# Share of In replaced by Al as a means to set the density of InAs (zinc blende)

The target is a density of 5.044 g/cm³ ± 0.090 g/cm³ for InAs (zinc blende). The required share of In replaced by Al is found from CHGNet 0.3.0 runs in the chgnet package. Calculations are available only at 0, 25, 50, 75 and 100 %.

The run at 50 % returns 4.606 g/cm³.

A second point is needed, as the value is too low and its trend unknown. At 25 %, it is 4.989 g/cm³.

This is within tolerance, and the search ends.